## Searching among crystals of four elements for a chosen minimum direct gap

The aim is to find which of 14 crystals of four elements has a minimum direct gap of 2.4 eV, within 0.1 eV. The minimum direct gap is calculated for one candidate at a time, with HSE06@PBE in GPAW. The geometries used here come from an earlier relaxation with r2SCAN. For all candidates, the mean atomic mass is known in advance. It is listed in the following table.

```
candidate	mean atomic mass (u)
YAlInN3 (Imm2)	45.45
Ca2TaBiO6 (Amm2)	56.61
Al2InAsP2 (Cm)	50.94
ZnAlGaO4 (I-4)	32.30
NaSb3H2O9 (P-1)	35.62
HfSi3PbO9 (P-6c2)	43.85
Ba2Sn3PbO9 (P4/mmm)	65.47
Al4Ga2Sb5As (Cm)	77.59
La3AgSiS7 (P6_3)	64.76
Zn2PbTe2Se (Cm)	112.02
Sr2CaMoO6 (Fm-3m)	40.73
Al2Ga3InAs6 (Cm)	68.96
BaSn2PbO6 (Pmm2)	67.79
AlGaAg2S4 (I-4)	55.09
```

Earlier results for crystals of four elements show that those with a higher mean atomic mass mostly have a smaller minimum direct gap. This guides the choice of candidates.

The first candidate, Zn2PbTe2Se, gives 1.4 eV. A result that is too low calls for a lower mean atomic mass. The candidate Al2Ga3InAs6 has 68.96 u. It yields 1.2 eV. The result for Al2Ga3InAs6 runs against the expected trend. Thus the mean atomic mass is not the only factor. Being below the target, this calls for a candidate with a lower mean atomic mass. Al2InAsP2, at 50.94 u, gives 2.4 eV. This crystal is therefore the one that was sought.